**The pressure at which Zr3TiO8 (I4/mmm) reaches a target mean nearest-neighbour distance**

We determine the pressure for which the mean nearest-neighbour distance of Zr3TiO8 (I4/mmm) equals 2.1609 Å within 0.0008 Å, and we do so by running rigid-ion Morse calculations in LAMMPS. Only the settings 0, 2, 4 and 6 GPa are open to us for calculations.

We start at 0 GPa and obtain 2.1765 Å. So far the result is too high. We know that pressure usually brings the atoms closer together. This points to 2 GPa, which yields 2.1709 Å. A straight line through the last two runs reaches the target at about 5.6 GPa. The nearest available setting is 6 GPa, which gives 2.1604 Å. This meets the target of 2.1609 Å within the tolerance, and the search finishes after three runs.

To keep track of the steps, the table below sets out every run in the order in which it happens.

| pressure (GPa) | mean nearest-neighbour distance (Å) |
|---|---|
| 0 | 2.1765 |
| 2 | 2.1709 |
| 6 | 2.1604 |